# Which of the crystals that contain aluminium has the desired bulk modulus?

The question is which of 8 crystals that contain aluminium has a bulk modulus of 186.91 GPa, within 6.00 GPa. The bulk modulus was calculated for one candidate at a time, with PBEsol in the unnamed code.

Listed here is the formation energy of each candidate, as obtained in earlier calculations.

```
candidate          formation energy (eV/atom)
AlGa4InAs6 (Cm)                         -0.31
AlGaInAs3 (P3m1)                        -0.29
Sc3Al2GaN6 (C2/m)                       -1.37
Al3Ru4Mo (I4/mmm)                       -0.54
AlIn2Sb3 (P-3m1)                         0.01
TiAl5Ir (P4/mmm)                        -0.53
AlGa2InSb4 (Amm2)                       -0.09
Al3Cu (P4/mmm)                          -0.11
```

The choice of the next candidate is guided by earlier results for crystals that contain aluminium, in which a higher formation energy mostly coincided with a lower bulk modulus.

The calculation for AlGa2InSb4, the first candidate, gives 49.05 GPa. The value is too low. Moving to a lower formation energy, the next candidate was Al3Ru4Mo, with -0.54 eV/atom, and it gave 245.27 GPa. Draw a straight line through the last two points. It reaches the target at a formation energy of roughly -0.41 eV/atom. AlGa4InAs6, at -0.31 eV/atom, is the closest match left. It gives 67.08 GPa. A linear estimate from the last two results points to a formation energy near -0.46 eV/atom. The closest remaining candidate is TiAl5Ir, at -0.53 eV/atom, which gives 125.53 GPa. I have to report that the search did not turn up the crystal. From the data collected so far, and following the selection rule, its formation energy ought to lie between -0.54 eV/atom and -0.53 eV/atom. No candidate that has not yet been tried sits in that window. For reference, the closest result was 245.27 GPa for Al3Ru4Mo.